### Screening crystals that contain nickel by Debye temperature

Using PET-OMat-S in UPET 0.3.1, we search 13 crystals that contain nickel for one with a Debye temperature of 279 K, allowing a deviation of 9 K. Candidates are calculated one at a time. For every candidate, the mean atomic mass is already known. It is given in the following table.

```json
[
  {"candidate": "Al3NiPtMo", "structure": "Amm2", "mean atomic mass (u)": 71.78},
  {"candidate": "NiPdGe2", "structure": "Pmm2", "mean atomic mass (u)": 77.59},
  {"candidate": "Ga3Fe3Co4Ni2", "structure": "P-3m1", "mean atomic mass (u)": 60.82},
  {"candidate": "Mn6FeNi", "structure": "Pm-3", "mean atomic mass (u)": 55.52},
  {"candidate": "TiNi4Mo", "structure": "F-43m", "mean atomic mass (u)": 63.10},
  {"candidate": "Al4Ni3Pt", "structure": "Cmmm", "mean atomic mass (u)": 59.89},
  {"candidate": "FeCo3Ni3Pt", "structure": "P4mm", "mean atomic mass (u)": 75.48},
  {"candidate": "Co2NiTe4", "structure": "spinel", "mean atomic mass (u)": 98.14},
  {"candidate": "Fe3Ni4Pt", "structure": "Pmmm", "mean atomic mass (u)": 74.67},
  {"candidate": "Ni3Cu3Si2", "structure": "Pmm2", "mean atomic mass (u)": 52.86},
  {"candidate": "FeCo4Ni3", "structure": "P-4m2", "mean atomic mass (u)": 58.46},
  {"candidate": "NbGa2Ni9", "structure": "P4/mmm", "mean atomic mass (u)": 63.38},
  {"candidate": "MnIn2Ni", "structure": "P4/mmm", "mean atomic mass (u)": 85.82}
]
```

In earlier results for crystals that contain nickel, the mean atomic mass and the Debye temperature mostly move in opposite directions, so a higher mean atomic mass points to a lower Debye temperature. This guides the choice.

The search starts with NbGa2Ni9, which gives 462 K. That is too high. Moving to a higher mean atomic mass, we take MnIn2Ni, whose mean atomic mass is 85.82 u. Its result is 261 K. Too low. The next choice is NiPdGe2, with a lower mean atomic mass of 77.59 u, and it yields 281 K. After three runs, we have found a match: NiPdGe2, with 281 K.